### Identifying, among crystals of space group Cm, a crystal with a specified minimum direct gap

The search covers 12 crystals of space group Cm, of which one with a minimum direct gap of 0.6 eV, to within 0.1 eV, is required. Each candidate is calculated individually with PBEsol in Quantum ESPRESSO 7.5. The geometries were not optimised in this step, having previously been relaxed with PBE.

Each candidate is listed below with its mean atomic mass, which does not need to be calculated.

| candidate | mean atomic mass (u) |
|---|---|
| SiGeN2O | 29 |
| MgZn2O3 | 34 |
| ScGa2InO6 | 40 |
| YAl4GaN6 | 29 |
| YAl3N4 | 28 |
| AlGaInN3 | 42 |
| Al3SbAsP | 51 |
| MgZnO2 | 30 |
| AlGaInAs3 | 73 |
| GeSnTeSe | 99 |
| Al4GaInN6 | 31 |
| AlGaInP3 | 51 |

Previous results for crystals of space group Cm indicate that the minimum direct gap is mostly smaller where the mean atomic mass is higher. This relation informs the selection. The search begins with YAl3N4, whose minimum direct gap is calculated to be 2.9 eV. Being too high, this value points to a crystal with a higher mean atomic mass. AlGaInAs3, with 73 u, is calculated next and gives 0.2 eV. This result is too low, so a crystal with a lower mean atomic mass is taken next: Al3SbAsP, with a mean atomic mass of 51 u. It gives 0.6 eV. This crystal is therefore the one sought, and the search ends.